On the strain along [010] under uniaxial stress required for a given density of WSiGe (Cm)

For WSiGe (Cm), the strain along [010] under uniaxial stress is sought at which the density equals 10.78 g/cm³ within a tolerance of 0.01 g/cm³. The calculations are done with MACE-MPA-0 in MACE. The settings for which runs can be made are limited to 0, +1, +2 and +3 %. Values between or beyond these cannot be calculated.

Starting at 0 %, the calculation gives 10.94 g/cm³. It is known that stretching a crystal usually lowers its density. As the value so far is too high, the next setting lies on the side this indicates, and the run at +1 % gives 10.86 g/cm³. A linear estimate from the last two results places the target at about +2.0 %. The closest setting available, +2 %, gives 10.79 g/cm³. The target is thus met within the tolerance, and the search concludes after three runs.